The question is which of 10 point defects in crystals that contain oxygen has a change in volume per atom of -3.378 %, within 0.300 %. The change in volume per atom is calculated with PBEsol in the unnamed plane-wave code, one candidate after the other. The table lists the distance to the site's neighbours of each candidate from earlier calculations.

```
candidate   crystal structure                      defect  mean distance to neighbours (Å)
Ba3ZnN2O               P4/mmm  Si-doped, cell of 28 atoms                           2.1576
V2Mn2O7                  C2/m  Nb-doped, cell of 33 atoms                           1.8646
HfTi3O8                    Cm  Nb-doped, cell of 36 atoms                           1.9900
Ba4Zr3O10              I4/mmm  Br-doped, cell of 34 atoms                           2.8262
Mg3Nb6O11               P-3m1   P-doped, cell of 40 atoms                           2.4211
CdO                  P4_2/mnm  In-doped, cell of 32 atoms                           2.0837
ZrTi2Pb3O9               Pmm2   N-doped, cell of 30 atoms                           2.0830
WPb2O5                   C2/m  Ta-doped, cell of 32 atoms                           1.8567
LaBiTeO2                 I4mm  Ge-doped, cell of 25 atoms                           2.3897
CaMo2PbO8                 I-4   V-doped, cell of 24 atoms                           1.7297
```

For point defects in crystals that contain oxygen, earlier results link the two properties. Those with a larger distance to the site's neighbours mostly have a larger change in volume per atom. The next candidate is chosen on this basis. The search begins with P-doped Mg3Nb6O11, which gives 2.843 %. Too high. We pick a candidate with a smaller distance to the site's neighbours, V-doped CaMo2PbO8 (1.7297 Å). The result is -4.630 %. A linear estimate from the last two results gives a distance to the site's neighbours of about 1.8455 Å. The closest remaining candidate is Ta-doped WPb2O5, at 1.8567 Å. The result is -3.217 %. This crystal is the match. The search took three runs.